# Looking through crystals with the cubic perovskite structure for the right effective hole mass

This example shows how to search 11 crystals with the cubic perovskite structure for an effective hole mass of 0.138 mₑ, to within 0.030 mₑ, by calculating the effective hole mass of one candidate at a time with PBEsol in Quantum ESPRESSO. From earlier calculations we already know the minimum direct gap of each candidate:

| candidate | minimum direct gap (eV) |
|---|---|
| TlPbBr3 | 1.4 |
| LiPbBr3 | 1.4 |
| ZrSnO3 | 1.7 |
| CsSrH3 | 2.5 |
| BaLiH3 | 2.4 |
| CsBaH3 | 1.9 |
| YAlO3 | 3.4 |
| SrTiO3 | 2.2 |
| CaSiO3 | 5.0 |
| CsCaH3 | 2.9 |
| CsSnCl3 | 0.6 |

We can use earlier results for crystals with the cubic perovskite structure here: those with a larger minimum direct gap mostly have a larger effective hole mass, so this guides the choice. The search starts with CsSrH3, for which we obtain 0.778 mₑ. We are above the target, so we go to CsSnCl3, whose minimum direct gap is smaller at 0.6 eV. This gives 0.064 mₑ. We are below the target, so we go to TlPbBr3, whose minimum direct gap is larger at 1.4 eV. This gives 0.125 mₑ. That falls within the tolerance, so the search among the crystals is complete.